This section finds the strain along [100] under uniaxial stress giving GeSnO4 (Pmn2_1) a minimum direct gap of 0.69 eV, within 0.01 eV, using PBEsol calculations in VASP. The permitted settings are 0, +1.5, +3 and +4.5 %. No other values can be requested.

The search starts at +1.5 %, which gives 0.87 eV.

The value is above the target, and the direction of change is not yet known. A second run at +3 % gives 0.78 eV.

From the last two points, a straight line predicts the target at about +4.5 %. Running at +4.5 %, the nearest available value, gives 0.69 eV.

That lies within the tolerance, so no further runs are made.